Calculations with LDA in CP2K 2026.2, carried out for one candidate at a time, are used to find which of 10 sheets that contain oxygen has an energy above the bulk of 0.692 J/m² within 0.020 J/m².

Each candidate's layer spacing has been determined in earlier calculations. The values are as follows.

```
candidate      form  layer spacing (Å)
MoSO       2 layers               7.74
PbO        2 layers               5.79
ZnSn3O4    3 layers               4.67
BiClO      2 layers               7.24
CrBrO      2 layers               8.08
Tl2O       4 layers               6.20
Ge3Sb2O9   2 layers               4.68
LaIO       2 layers               8.96
MgH2O2     3 layers               4.45
Sn3PbO4    2 layers               4.77
```

For sheets that contain oxygen, previous results show a lower energy above the bulk in most cases where the layer spacing is larger. This relation directs the search.

1. The first candidate is PbO, with an energy above the bulk of 0.267 J/m².
2. As the result falls short of the target, the next candidate has a smaller layer spacing. This is MgH2O2, at 4.45 Å, which gives 0.700 J/m².

This crystal thus meets the target of 0.692 J/m² within the tolerance and ends the search after two runs.